### Rb6BiAs (P4/mmm): pressure required for a target lattice parameter c

At what pressure does the lattice parameter c of Rb6BiAs (P4/mmm) come to 8.63 Å, within 0.04 Å? This is settled by calculations with PBE in VASP. Runs could be performed at 0, 1.5, 3, 4.5 and 6 GPa and at no other settings.

The search starts at 0 GPa, which gives 8.95 Å. The value so far is too high. Since pressure usually shortens the lattice parameters, the next setting is 3 GPa, which gives 8.42 Å. Drawn through the last two runs, a straight line meets the target at about 1.8 GPa. The next run is at 1.5 GPa, the nearest setting, and gives 8.63 Å. The result meets the target of 8.63 Å within the tolerance, so the search stops here.

In order of execution, the runs are as follows.

```
pressure (GPa)  c (Å)
0                8.95
3                8.42
1.5              8.63
```